## Tuning the volume per atom of HfSiO4 (F-43m) by strain along [111] under uniaxial stress

This section finds the strain along [111] under uniaxial stress at which the volume per atom of HfSiO4 (F-43m) comes to 23.009 Å³, within 0.010 Å³, using calculations with PBEsol in SIESTA. Calculations are available only at -3.6, -2.4, -1.2 and 0 %.

The calculation at -3.6 %, the first in the series, gives 22.838 Å³. The value found up to this point is too low. Stretching a crystal usually gives it more volume, so the search moves to -2.4 %, where the result is 22.927 Å³. Drawing a straight line through the last two results puts the target near -1.3 %. The run is made at -1.2 %, the nearest available setting, and gives 23.004 Å³. This meets the target of 23.009 Å³ within the tolerance, which ends the search.

For reference, the runs are summarized below in the order in which they were performed.

| strain (%) | volume per atom (Å³) |
|---|---|
| -3.6 | 22.838 |
| -2.4 | 22.927 |
| -1.2 | 23.004 |